**Search among crystals that contain phosphorus for a target minimum direct gap**

Target: minimum direct gap of 1.168 eV, tolerance 0.070 eV. Candidates: 11 crystals that contain phosphorus. Method: HSE06. Program: VASP 6.6.1. Calculations are made one candidate at a time. Structural relaxation was performed separately, with LDA. Candidates and their known mean atomic mass:

<table>
<tr><th>candidate</th><th>mean atomic mass (u)</th></tr>
<tr><td>In3As2P (I-4m2)</td><td>87.5</td></tr>
<tr><td>Ga6Sb2As3P (Pmm2)</td><td>76.5</td></tr>
<tr><td>AlP (zinc blende)</td><td>29.0</td></tr>
<tr><td>AlB3As2P2 (R3m)</td><td>33.9</td></tr>
<tr><td>Ga2PN (P-4m2)</td><td>46.1</td></tr>
<tr><td>Al2AsP (P3m1)</td><td>40.0</td></tr>
<tr><td>AlGa4As3P2 (R3m)</td><td>59.3</td></tr>
<tr><td>In2AsP (P-4m2)</td><td>83.9</td></tr>
<tr><td>Al2Ga3As2P3 (R3m)</td><td>50.6</td></tr>
<tr><td>Al3GaAsP3 (R3m)</td><td>39.8</td></tr>
<tr><td>AlB3P4 (P-43m)</td><td>22.9</td></tr>
</table>

Selection rule, valid for crystals that contain phosphorus: a higher mean atomic mass mostly indicates a smaller minimum direct gap, according to earlier results.

Run 1, In3As2P: 0.897 eV. Below target. Selecting a lower mean atomic mass: In2AsP, mean atomic mass 83.9 u, result 1.151 eV. This crystal meets the criterion, which concludes the search.